Screening crystals of space group R-3m that contain nitrogen for a crystal with a given maximum zone-centre phonon frequency without LO shift

Using SevenNet-0+D3(BJ) in SevenNet, we calculate the maximum zone-centre phonon frequency without LO shift of 8 crystals of space group R-3m that contain nitrogen one by one until a value of 557.77 cm⁻¹, within 8.00 cm⁻¹, turns up. The table below lists the volume per atom for each candidate, taken from earlier calculations.

| candidate | volume per atom (Å³) |
|---|---|
| ZrRuN2 | 10.603 |
| Y6ScInN8 | 13.858 |
| ScGa6InN8 | 10.139 |
| ScAlN2 | 9.819 |
| ScGaN2 | 10.362 |
| ScInN2 | 11.826 |
| ScAl6InN8 | 9.095 |
| Sc4AlN5 | 10.537 |

We choose candidates with one rule in mind: in earlier results for crystals of space group R-3m that contain nitrogen, those with a larger volume per atom mostly had a lower maximum zone-centre phonon frequency without LO shift.

The calculation for ScAlN2, our first candidate, gives a maximum zone-centre phonon frequency without LO shift of 763.04 cm⁻¹.

That result is too high, so a crystal with a larger volume per atom comes next: ScInN2, whose volume per atom is 11.826 Å³. It gives 559.01 cm⁻¹.

The result is close enough to 557.77 cm⁻¹, so we have found the crystal we were after.